### A survey of crystals that contain vanadium in search of a wanted volume per atom

The question here is which of 11 crystals that contain vanadium has a volume per atom of 8.77 Å³, within 0.70 Å³. The volume per atom is calculated with r2SCAN in the unnamed plane-wave code, one candidate at a time.

The candidates and their known mean atomic mass are these:

| candidate | mean atomic mass (u) |
|---|---|
| VN (rock salt) | 32.47 |
| V2I (P6/mmm) | 76.26 |
| VSi2 (P6_422) | 35.70 |
| VN2 (I4/mcm) | 26.32 |
| VSb (zinc blende) | 86.35 |
| VAu (zinc blende) | 123.96 |
| V3Ge (Pm-3n) | 56.36 |
| VH2 (fluorite) | 17.65 |
| ZrVOs3 (cubic perovskite) | 142.57 |
| AlV (Cmmm) | 38.96 |
| VI (CsCl type) | 88.92 |

Since earlier results for crystals that contain vanadium show that a higher mean atomic mass mostly goes with a larger volume per atom, this trend serves as a guide in the search.

We begin with VN2, which gives 7.55 Å³. Since the result is too low, we move to VN, whose mean atomic mass of 32.47 u is higher. Its result is 8.63 Å³. The result agrees with 8.77 Å³ within the tolerance, so this is the crystal that was sought.